The question is which of 8 crystals of space group P-6m2 that contain sulfur has a band gap equal to 1.336 eV to within 0.050 eV. Candidates are calculated one after another with GLLB-SC, using GPAW 26.7.0. The crystal structures were relaxed beforehand with PBE+D3(BJ). Known values of mean atomic mass for all candidates:

<table>
<tr><th>candidate</th><th>mean atomic mass (u)</th></tr>
<tr><td>WMoS4</td><td>68.01</td></tr>
<tr><td>MoSeS</td><td>68.99</td></tr>
<tr><td>Ga2SeS</td><td>62.62</td></tr>
<tr><td>In2SeS</td><td>85.17</td></tr>
<tr><td>Al2SeS</td><td>41.25</td></tr>
<tr><td>Ga4SeS3</td><td>56.76</td></tr>
<tr><td>W2Se3S</td><td>106.11</td></tr>
<tr><td>Ga4Se3S</td><td>68.48</td></tr>
</table>

For crystals of space group P-6m2 that contain sulfur, earlier results indicate that mean atomic mass and band gap mostly move in opposite directions: a higher mean atomic mass goes with a smaller band gap. This relation is used to select candidates. Run 1, Ga2SeS: 1.906 eV. The value is too high. MoSeS, with its higher mean atomic mass of 68.99 u, is calculated next and yields 0.954 eV. The two most recent results, on a straight line, reach the target at a mean atomic mass of approximately 66.43 u. Calculated next: WMoS4 (68.01 u), with 1.257 eV. The search ends here without a candidate. According to the rule that guided it and the values computed so far, the wanted crystal would have a mean atomic mass from 62.62 u to 68.01 u, and none of the candidates not yet computed lies in that interval. Of the crystals computed, WMoS4 came closest, at 1.257 eV.